The biaxial strain in the (0001) plane required for the volume per atom of FeGe (P6/mmm) to reach 14.628 Å³, within a tolerance of 0.020 Å³, is located by a series of PBE runs in GPAW. Runs could be performed at -0.5, 0, +0.5 and +1 % only.

At 0 %, a value of 14.462 Å³ is obtained. The value obtained so far was too low. Since stretching a crystal usually gives it more volume, the search was moved to +0.5 %, where 14.568 Å³ was obtained. A linear estimate from the last two runs places the target near +0.78 %, so the closest available setting, +1 %, is used next and yields 14.672 Å³. No setting meets the tolerance. The neighbouring settings +0.5 % and +1 % give results either side of the target of 14.628 Å³, but neither lies close enough. The nearer is +1 %, with 14.672 Å³, and a straight line between the two results reaches 14.628 Å³ at about +0.79 %.